## A crystal with the wanted volume per atom among crystals of space group R-3

The aim is to find, among 12 crystals of space group R-3, one with a volume per atom of 10.332 Å³, within 0.300 Å³. We calculate the volume per atom for one candidate at a time with HSE06 in VASP. Here is the mean atomic mass of every candidate, known beforehand:

| candidate | mean atomic mass (u) |
|---|---|
| BaBiO3 | 79 |
| ZnGeO3 | 37 |
| VCuO3 | 32 |
| La2MgHfO6 | 58 |
| InSbF6 | 44 |
| La2ScAlO6 | 45 |
| La2AlGaO6 | 47 |
| KTaO3 | 54 |
| LiVO3 | 21 |
| ZnSnO3 | 46 |
| HfCdO3 | 68 |
| CoSnO3 | 45 |

The choice is guided by earlier results for crystals of space group R-3, where the volume per atom is mostly larger when the mean atomic mass is higher.

First up is KTaO3. Its volume per atom comes out at 15.379 Å³. That is too high, so next comes a crystal with a lower mean atomic mass: VCuO3, at 32 u. It gives 10.203 Å³. So this is the crystal we were looking for.